### Searching crystals of three elements for a target volume per atom

Which of 15 crystals of three elements has a volume per atom of 26.432 Å³, within 0.900 Å³? The volume per atom is calculated with PBE in the unnamed plane-wave code, one candidate at a time. For all candidates the mean atomic mass is known beforehand. The table below gives it.

```
candidate  structure  mean atomic mass (u)
GaBO3           R-3c                 25.71
SiGe5Sb8          Pm                 97.52
InBSb2           R3m                 92.29
Al6BiSb5       P-4m2                 81.64
Ga2BiSb         P4mm                117.55
Mn3SnN          R-3m                 59.51
MnAl2B6         R-3m                 19.31
CrMoN2         P-3m1                 43.99
Ti2CdPb       P4/mmm                103.84
InCuO2          R-3m                 52.59
HfTiSi4         Amm2                 56.45
KNaSi7          P3m1                 28.74
Pb2SeS          P4mm                131.36
Ti6AgAu        Fm-3m                 74.01
LaNiC2          Amm2                 55.41
```

Earlier data on crystals of three elements show a tendency that helps here. Those with a higher mean atomic mass mostly also have a larger volume per atom, and the next candidate is chosen accordingly.

We begin with CrMoN2. Its volume per atom comes out as 9.129 Å³.

The result falls short, and the next choice is Ga2BiSb, whose mean atomic mass of 117.55 u is higher. It yields 26.815 Å³.

This crystal is the one that was looked for, so the search ends here.